**Screening of films that contain germanium for a given ionisation energy**

We looked for an ionisation energy of 8.9 eV, within 0.2 eV, among 14 films that contain germanium. One candidate at a time was calculated with HSE06@PBE in GPAW. Before these calculations, the structures were relaxed with PBE, which is a different method.

Earlier calculations provide the band gap for every candidate. These values are given in the following table.

| candidate | crystal structure | film | band gap (eV) |
|---|---|---|---|
| MgGeP2(110) | I-42d | 4.1 Å | 2.05 |
| In2Ge2O7(110) | C2/m | 10.6 Å | 3.20 |
| Ge15P2N18(0001) | – | 8 Å, P at the surface | 2.09 |
| Ge2SiN4(010) | P2_1/m | 6.1 Å | 2.50 |
| HfGeTe4(110) | Cmc2_1 | 3.8 Å | 2.00 |
| SiGe5(11-20) | P3m1 | 4.0 Å, H-capped | 2.53 |
| Ge3TeSeS(010) | Cm | 6.0 Å | 1.06 |
| GeSnO4(001) | P2_1/c | 5.1 Å | 2.65 |
| SiGe2(100) | C2/m | 18.0 Å, H-capped | 1.29 |
| Si3Ge(001) | C2/m | 13.4 Å, H-capped | 1.64 |
| Si2Ge3Sn(100) | Pmn2_1 | 4.1 Å, H-capped | 2.62 |
| SiGe4(001) | C2/m | 16.5 Å, H-capped | 1.41 |
| SiGe2Sn3C6(010) | Cm | 15.3 Å | 1.20 |
| SiGe2Sn(110) | I-42d | 4.2 Å, H-capped | 2.43 |

For films that contain germanium, earlier results indicate that the ionisation energy is mostly higher where the band gap is larger. The choice of candidates follows this trend. For the first candidate, SiGe2Sn3C6(010), the ionisation energy came out as 5.5 eV. Since the value was below the target, we chose a crystal with a larger band gap. The choice was GeSnO4(001), at 2.65 eV, which gave 8.8 eV. It is therefore the crystal that was looked for. The search required two runs.